### Matching the density of Sn4Se3S5 (P3m1) to a target by changing the biaxial strain in the (0001) plane

This section finds the biaxial strain in the (0001) plane that gives Sn4Se3S5 (P3m1) a density of 5.32 g/cm³. The tolerance is 0.02 g/cm³. MACE-MPA-0+D3(BJ) calculations in MACE 0.3.16 are used. Only the settings -4.5, -3, -1.5 and 0 % can be used.

The search begins at 0 %, which gives 5.09 g/cm³.

The current result is too low. It is known that stretching a crystal usually lowers its density. This points to -1.5 %, which gives 5.21 g/cm³.

Drawing a straight line through the last two results gives about -2.9 %. At -3 %, the nearest setting, the result is 5.33 g/cm³.

This value is within the tolerance of the target. The search took three runs in total.

All runs described above are listed here in order.

| strain (%) | density (g/cm³) |
|---|---|
| 0 | 5.09 |
| -1.5 | 5.21 |
| -3 | 5.33 |